### The strain along [010] under uniaxial stress required for a prescribed transverse strain in YScTa2O8 (P2)

For YScTa2O8 (P2), I determine with PBEsol calculations in VASP the strain along [010] under uniaxial stress at which the transverse strain comes to -0.364 % within 0.030 %. Only the settings -1.6, -0.8, +0.8 and +1.6 % could be computed, so the answer has to be chosen from among them.

I begin at -1.6 %, where I find 0.297 %. At this point my result was too high. It is known that a crystal that is stretched in one direction usually shrinks across it, so the next setting I chose was -0.8 %, and it yielded 0.158 %. From a linear estimate based on the last two runs, I expect the target near +2.20 %. I run the closest available setting, +1.6 %, and obtain -0.362 %. The result agrees with -0.364 % within the tolerance, which concluded the search. In total I made three runs.